## Tuning the maximum zone-centre vibration frequency of GaAg3 (R-3m) by share of Ga replaced by Sn

For GaAg3 (R-3m), we look for the share of Ga replaced by Sn that gives a maximum zone-centre vibration frequency of 169.6 cm⁻¹ within 1.0 cm⁻¹, using r2SCAN calculations in the unnamed plane-wave code. Runs are possible only at 0, 33.3, 66.7 and 100 %, and the search therefore stays within this set.

We start at 100 % and obtain 141.2 cm⁻¹. The first run uses the outermost setting and returns a value that is too low, so every remaining candidate lies on one side of it. The next run uses 66.7 % and gives 151.2 cm⁻¹. The last two runs define a line that meets the target at roughly 5 %. We take the nearest setting, 0 %, and get 169.7 cm⁻¹. This lies within the tolerance, and the search ends after three runs.